# A target longitudinal speed of sound among crystals that contain tin

Aim: among 12 crystals that contain tin, find one with a longitudinal speed of sound of 7.31 km/s, within 0.20 km/s. Candidates are calculated one by one with HSE06 in the unnamed plane-wave code.

The table lists the mean nearest-neighbour distance for each candidate, taken from earlier calculations.

| candidate | mean nearest-neighbour distance (Å) |
|---|---|
| HfVSn2O8 (Immm) | 1.9861 |
| ZrSn2 (Cmcm) | 2.9650 |
| RuSn2 (I4/mcm) | 2.7707 |
| Zn2Sn (antifluorite) | 2.7766 |
| Ti6AlSnC2 (Fm-3m) | 2.2607 |
| Zn2SiSnO6 (R3) | 1.8607 |
| VSnO4 (Cmmm) | 1.9360 |
| ZnCdSn2O6 (R3) | 2.0552 |
| FeSn (CsCl type) | 2.6631 |
| ScHfSn (P4/nmm) | 3.0072 |
| InAuSn (half-Heusler) | 2.8780 |
| InNiSn (half-Heusler) | 2.6672 |

Among crystals that contain tin, a larger mean nearest-neighbour distance has mostly gone with a lower longitudinal speed of sound in earlier results. The search uses this as a guide, within crystals that contain tin.

Starting with Zn2SiSnO6, the result is 7.75 km/s. Too high. The next candidate should have a larger mean nearest-neighbour distance, so HfVSn2O8 (1.9861 Å) is tried. It gives 7.20 km/s. That result meets the target of 7.31 km/s, and the search stops after two runs.